We seek the pressure that brings the mean nearest-neighbour distance of Co3RuSi8 (C2/m) to 2.3138 Å, within 0.0010 Å, using MACE-MPA-0 calculations in MACE. Runs can be made only at 0, 1.5, 3, 4.5 and 6 GPa.

The first run is at 0 GPa and gives 2.3289 Å. The value is too high. Given that pressure usually brings the atoms closer together, the appropriate next setting is 3 GPa. The run with 3 GPa gives 2.3164 Å. The step helped but fell short. Going further, to 4.5 GPa, gives 2.3105 Å. No setting meets the target. The neighbouring settings 3 GPa and 4.5 GPa give results on either side of 2.3138 Å, but neither lies within the tolerance. The closer is 3 GPa, with 2.3164 Å. Linear interpolation between the two results reaches the target at about 3.7 GPa.